# The ionisation energy of films with (010) faces and the search for a match

Which of 10 films with (010) faces comes to an ionisation energy of 4.449 eV, within 0.100 eV, is found by calculating the candidates one after another with PBE+D3 in CP2K. Earlier calculations already provide the mean nearest-neighbour distance of each candidate, as listed below.

```
candidate,crystal structure,film,mean nearest-neighbour distance (Å)
Hg3SeS2(010),Cm,6.3 Å,2.56
GaIn2Sb3(010),Imm2,6.8 Å,2.78
SiGeO4(010),Pc,10.2 Å,1.65
SrCO3(010),Pnma,10.3 Å,1.54
CaMgF4(010),Cmmm,3.6 Å,2.11
GeSnO4(010),Cmmm,13.3 Å,1.96
In3Sb2As(010),Imm2,20.7 Å,2.74
ZnHg2Te3(010),Imm2,13.8 Å,2.71
Li2AgBr3(010),C2/m,12.0 Å,2.65
ZnCd3O4(010),C2/m,4.9 Å,2.05
```

The choice of candidates is guided by what earlier results show for films with (010) faces: a larger mean nearest-neighbour distance usually comes with a lower ionisation energy. For SiGeO4(010), tried first, the ionisation energy is 7.981 eV. The last result lies above the target, which calls for a larger mean nearest-neighbour distance. The candidate GaIn2Sb3(010), at 2.78 Å, yields 4.433 eV. With this, the target of 4.449 eV is met within the tolerance, and the search among the crystals is over.